**Selecting from crystals that contain scandium by effective hole mass**

This search goes through 13 crystals that contain scandium to find one with an effective hole mass of 1.93 mₑ within 0.06 mₑ. The calculations use r2SCAN+rVV10 in VASP, one crystal at a time. Structural relaxation had been done separately, with PBEsol, prior to the calculations reported here.

For each candidate, the minimum direct gap is already known from previous calculations. The values are:

\begin{tabular}{lrr}
\hline
candidate & structure & minimum direct gap (eV) \\
\hline
Y2Sc5N7 & C2/m & 1.0 \\
YSc2In2N5 & Cm & 1.8 \\
YScAl2N4 & Pmm2 & 1.3 \\
YScGaN3 & Imm2 & 2.1 \\
ScInSi2O7 & C2 & 4.2 \\
Sc3TaO7 & C222\_1 & 4.0 \\
RbMg4ScAs4 & P2/m & 0.8 \\
Y2ScGaN4 & R3m & 1.8 \\
ScBN2 & Pmn2\_1 & 1.1 \\
LaScAl2O6 & Imm2 & 4.2 \\
ScNbO4 & I-4m2 & 2.8 \\
Sc2AlGa2N5 & R3m & 1.8 \\
LuScAl2O6 & P4/mmm & 3.0 \\
\hline
\end{tabular}

Since earlier results for crystals that contain scandium show that a larger minimum direct gap mostly goes with a larger effective hole mass, the minimum direct gap serves as a guide in this search.

Starting with ScBN2, we obtain an effective hole mass of 0.46 mₑ.

The result lies below the target. We therefore move to a larger minimum direct gap and calculate Sc3TaO7 (4.0 eV), which yields 1.94 mₑ.

The result for Sc3TaO7, 1.94 mₑ, meets the target, so the search ends here.